The question to be answered is which of 12 films that contain sulfur has an electron affinity of 2.59 eV, within 0.09 eV. The electron affinity is calculated for one candidate at a time with PBE in SIESTA. All structures used here had been relaxed beforehand, with r2SCAN. Earlier calculations give the band gap of the candidates, which is tabulated below.

```
candidate        crystal structure    film  band gap (eV)
KYS2(11-20)                   R-3m   8.1 Å            2.5
Cd2HgSeS2(010)                  Cm   6.2 Å            1.6
BaTeS2(100)                P-42_1m   7.2 Å            1.5
CuSbS2(100)                   Pnma   6.0 Å            0.3
NaLuS2(11-20)                 R-3m   5.8 Å            1.7
InCuSeS(010)                    Cc  11.9 Å            0.7
Zn2SeS(11-20)                 P3m1   5.8 Å            2.9
Zn5TeSe2S2(100)               Imm2   6.0 Å            1.8
BaSnS2(010)                 P2_1/c  12.5 Å            2.0
BiS2(001)                     C2/m  13.2 Å            1.2
ZnCdSeS(11-20)                 R3m   6.0 Å            2.1
Cs2S3(100)                  Cmc2_1   7.6 Å            1.8
```

Earlier results for films that contain sulfur show a tendency for a larger band gap to go with a smaller electron affinity, and this tendency guides the search.

The first candidate is Cs2S3(100), and its electron affinity is found to be 2.03 eV.

This is too low, so a crystal with a smaller band gap is taken next: Cd2HgSeS2(010), whose band gap is 1.6 eV. It gives 4.06 eV.

If the last two results are joined by a straight line, the target corresponds to a band gap of roughly 1.7 eV. Among those not yet calculated, NaLuS2(11-20) (1.7 eV) is nearest, and the result is 2.55 eV.

The crystal sought has thus been found, after three runs.